Which of 14 crystals of three elements has an effective electron mass of 0.342 mₑ, to within 0.040 mₑ? Calculations with WC in PySCF 2.15.1, one candidate at a time, answer this. For the structures, we used geometries relaxed with r2SCAN. The band gap of each candidate is already known from earlier calculations and is listed below.

\begin{tabular}{lr}
\hline
candidate & band gap (eV) \\
\hline
K2P4S7 (C2/c) & 1.493 \\
HfSnO3 (cubic perovskite) & 1.724 \\
HfGeO3 (cubic perovskite) & 1.437 \\
CsZnCl3 (cubic perovskite) & 1.159 \\
HfSnO3 (R3m) & 2.639 \\
ScInN2 (P3m1) & 1.355 \\
GaAlP2 (P3m1) & 1.325 \\
GaAlSb2 (P3m1) & 0.342 \\
ZnHgS2 (P6\_3mc) & 0.304 \\
InBN2 (P3m1) & 0.919 \\
Al3SbAs2 (P3m1) & 0.338 \\
SrHfO3 (cubic perovskite) & 3.675 \\
K2Bi4S7 (C2/c) & 1.279 \\
HfPbO3 (cubic perovskite) & 2.379 \\
\hline
\end{tabular}

Earlier results for crystals of three elements show that those with a larger band gap mostly have a larger effective electron mass, which guides the choice.

We start with HfPbO3, which gives 0.254 mₑ. This is below the target, so we move to a crystal with a larger band gap, namely HfSnO3 (R3m) (2.639 eV), which gives 0.377 mₑ. This is the crystal in question, found after two runs.